### The strain along [001] under uniaxial stress at which Sr2ZrTiO6 (I4/m) attains a chosen mean nearest-neighbour distance

We ask at which strain along [001] under uniaxial stress the mean nearest-neighbour distance of Sr2ZrTiO6 (I4/m) reaches 2.1085 Å, within 0.0005 Å, and answer this with PET-MAD-S 1.6 calculations in UPET. Runs are available at -1, -0.5, 0, +0.5 and +1 % and at no other settings.

Beginning at 0 %, we find 2.1054 Å. The value so far is too low. Since stretching a crystal usually moves its atoms apart, the next run moved to +0.5 %, which gave 2.1068 Å. A straight line through the last two runs reaches the target at about +1.11 %. The nearest available setting is +1 %, which gives 2.1083 Å. The value 2.1083 Å at +1 % is close enough to 2.1085 Å, which completes the search in three runs.